Target: an ionisation energy of 2.09 eV, within 0.20 eV, among 10 films with (11-20) faces. Method: r2SCAN in VASP, one candidate per run. Structural relaxation was not part of these runs. It had been done before, with PBE.

Before the search starts, the band gap of the candidates is already available from earlier calculations. The values are collected here.

| candidate | crystal structure | film | band gap (eV) |
|---|---|---|---|
| AlB2P3(11-20) | P3m1 | 6.8 Å | 1.0 |
| MgZn4S5(11-20) | – | 8 Å, S at the surface | 3.2 |
| AlInAsP(11-20) | R3m | 8.2 Å | 1.6 |
| AlAgO2(11-20) | R-3m | 8.7 Å | 1.8 |
| CsKO(11-20) | – | 8 Å, K at the surface | 0.7 |
| Al2CS(11-20) | P3m1 | 6.9 Å | 1.9 |
| BN(11-20) | wurtzite | 11.5 Å | 4.6 |
| SnPb4Se5(11-20) | R-3m | 8.7 Å | 1.2 |
| Cs2O(11-20) | R-3m | 10.6 Å | 0.8 |
| AlIn4As4P(11-20) | R3m | 8.6 Å | 1.4 |

A guide for the search comes from earlier results for films with (11-20) faces. Within this group, a larger band gap mostly goes with a higher ionisation energy. The first run is for AlB2P3(11-20) and gives 5.60 eV. Since the value is too high, the next crystal should have a smaller band gap. The choice is CsKO(11-20), at 0.7 eV, and it yields 1.76 eV. From the last two points, a straight line suggests a band gap of about 0.7 eV. Among those left, Cs2O(11-20) is closest at 0.8 eV. Its result is 2.01 eV. The deviation is within the tolerance. The crystal sought has therefore been found after three runs.